# Candidates for a target bulk modulus among crystals that contain magnesium

Objective: identify which of 14 crystals that contain magnesium has a bulk modulus of 152.7 GPa, within 2.0 GPa. The bulk modulus is calculated with PET-OMAD-S in UPET 0.3.1, one candidate at a time. For each candidate, mean nearest-neighbour distance is already available from earlier calculations:

| candidate | structure | mean nearest-neighbour distance (Å) |
|---|---|---|
| Mg3CdTeS3 | P3m1 | 2.50 |
| Mg2TeS | R3m | 2.53 |
| Ca2MgTe3 | P-3m1 | 3.05 |
| BaMgSi | P4/nmm | 3.00 |
| LiMgPdSn | F-43m | 2.78 |
| K2Mg2SbP | Imma | 2.95 |
| MgCd3Se2S2 | P3m1 | 2.54 |
| MgB2 | P6/mmm | 2.01 |
| Mg6Sb3As | Cm | 2.78 |
| Mg2Zn2Te3Se | Pm | 2.60 |
| Mg2CdSbCl3 | P4/mmm | 2.72 |
| Mg4IBr7 | Cm | 2.65 |
| MgAl4CdS8 | F-43m | 2.42 |
| Mg3Sn3SeS5 | P3m1 | 2.71 |

Among crystals that contain magnesium, mean nearest-neighbour distance and bulk modulus mostly move in opposite directions in earlier results: a larger mean nearest-neighbour distance goes with a lower bulk modulus. The search uses this.

The search starts with Mg2TeS, which gives 42.2 GPa.

Since the value falls short of the target, MgB2 is chosen next for its smaller mean nearest-neighbour distance of 2.01 Å. Result: 152.7 GPa.

This crystal meets the target of 152.7 GPa within tolerance. The search ends after two runs.